**Screening crystals of space group P-3m1 that contain arsenic by minimum direct gap**

The aim is to find, among 10 crystals of space group P-3m1 that contain arsenic, a crystal whose minimum direct gap is 3.19 eV within 0.08 eV. We use HSE06@PBE in GPAW 26.7.0 and calculate one candidate at a time. The structures used here come from an earlier relaxation with PBEsol.

The known mean atomic mass of each candidate is given in the following table.

| candidate | mean atomic mass (u) |
|---|---|
| MgBe2As2 | 38.43 |
| Cs3As2Cl9 | 61.97 |
| BaMg2As2 | 67.16 |
| CaMg2As2 | 47.71 |
| SrMg2As2 | 57.21 |
| CaBe2As2 | 41.59 |
| SrZn2As2 | 73.64 |
| BaCa2As2 | 73.47 |
| CaCd2As2 | 82.95 |
| Mg3As2 | 44.55 |

Earlier results for crystals of space group P-3m1 that contain arsenic show that those with a higher mean atomic mass mostly have a smaller minimum direct gap. This guides the choice of candidates.

We start with CaBe2As2, which gives 2.28 eV. Too low, so we pick a lower mean atomic mass. For MgBe2As2, with 38.43 u, we get 3.18 eV. So this is the crystal that matches the target of 3.19 eV, and the search ends.